Which of the 9 crystals of space group Pmc2_1 has a longitudinal speed of sound of 4.753 km/s? A result within 0.070 km/s is accepted, and the longitudinal speed of sound is obtained for each candidate separately from SevenNet-l3i5 calculations in SevenNet. The table below lists the mean nearest-neighbour distance of the candidates, taken from earlier calculations.

| candidate | mean nearest-neighbour distance (Å) |
|---|---|
| MgZnO2 | 1.992 |
| CoPdSi2 | 2.332 |
| La4Se3SO2 | 2.615 |
| LiInSnO4 | 2.027 |
| Mg3ZnSi2O8 | 1.773 |
| TaIr2MoSi2 | 2.468 |
| ZnCdO2 | 2.059 |
| Zr2S3O | 2.407 |
| Ni2SiGe | 2.321 |

For crystals of space group Pmc2_1, earlier results indicate that the longitudinal speed of sound is mostly lower where the mean nearest-neighbour distance is larger. This trend is used in choosing the next candidate.

The first candidate chosen is La4Se3SO2. Its longitudinal speed of sound is calculated as 3.763 km/s. Since the result falls short of the target, the next candidate should have a smaller mean nearest-neighbour distance. CoPdSi2 is chosen (2.332 Å), and 5.588 km/s is obtained. From a linear estimate based on the last two results, the target should be met at a mean nearest-neighbour distance near 2.461 Å. The closest candidate left is TaIr2MoSi2, with 2.468 Å, for which 4.767 km/s is obtained. This result is within the tolerance of the target, so the search among the crystals is complete.